Finding the share of Cd replaced by Hg that gives CdSe (wurtzite) a chosen lattice parameter a

Using PBEsol in the unnamed code, we vary the share of Cd replaced by Hg for CdSe (wurtzite) until its lattice parameter a comes to 4.315 Å, within 0.002 Å. We can run the calculations at 0, 25, 50, 75 and 100 %, and at no other settings.

We start at 75 % and obtain 4.334 Å.

The result lies too high. A single run shows no direction, so we add one at 100 %, giving 4.341 Å.

A straight line through the two latest results hits the target at about 7 %. The closest setting is 0 %, with a result of 4.304 Å.

A straight line through the last two runs reaches the target at about 30 %. The nearest available setting is 25 %, which gives 4.315 Å.

This is within the tolerance, so the search ends here.